### Ionisation energy among films with (11-20) faces that contain arsenic

Here the target is an ionisation energy of 4.711 eV, within 0.060 eV. There are 11 films with (11-20) faces that contain arsenic to choose from. We work through them one at a time with r2SCAN in the unnamed code. Earlier calculations give the mean nearest-neighbour distance of each candidate. They are listed below.

| candidate | crystal structure | film | mean nearest-neighbour distance (Å) |
|---|---|---|---|
| AlGa2SbAs2(11-20) | P3m1 | 8.2 Å | 2.4688 |
| Al3As2P(11-20) | P3m1 | 8.0 Å | 2.3811 |
| Sr2Au2AsP(11-20) | P-6m2 | 8.8 Å | 2.6649 |
| ZnSnSbAs(11-20) | R3m | 4.3 Å | 2.5239 |
| GaIn2As3(11-20) | P3m1 | 8.5 Å | 2.5304 |
| In5AsP4(11-20) | R3m | 6.4 Å | 2.5447 |
| BaMg2As2(11-20) | P-3m1 | 13.4 Å | 2.7765 |
| Al5SbAs3P(11-20) | R3m | 4.0 Å | 2.3851 |
| AlInSbAs(11-20) | P3m1 | 13.0 Å | 2.5437 |
| AlInBiAs(11-20) | R3m | 20.1 Å | 2.5702 |
| GaAs(11-20) | wurtzite | 12.0 Å | 2.4286 |

We use a rule from earlier results for films with (11-20) faces that contain arsenic. A larger mean nearest-neighbour distance usually comes with a lower ionisation energy. This guides the choice.

Start with GaIn2As3(11-20). The calculated ionisation energy is 5.175 eV. A larger mean nearest-neighbour distance should bring the value down. So we try Sr2Au2AsP(11-20), at 2.6649 Å. The result is 3.770 eV. Drawing a straight line through the last two results suggests a mean nearest-neighbour distance of about 2.5748 Å. Next is AlInBiAs(11-20), which comes nearest with 2.5702 Å. It returns 4.689 eV. The search ends here. This crystal is the one.